**The minimum direct gap of Al3Sb2As (Imm2) as a function of biaxial strain in the (001) plane, with a search for a target value**

Using MS2 in GPAW, I searched for the biaxial strain in the (001) plane that gives Al3Sb2As (Imm2) a minimum direct gap of 1.457 eV, within 0.005 eV. The calculations start from structures previously relaxed with PBE. Runs were possible only at -3, -2, -1 and 0 %, so the answer is limited to these settings.

My first run is at -1 % and yields 1.492 eV. The value is too high. With only one run the direction is unknown, so I try -2 % next, which gives 1.459 eV. This result is within the tolerance, which ends the search after two runs.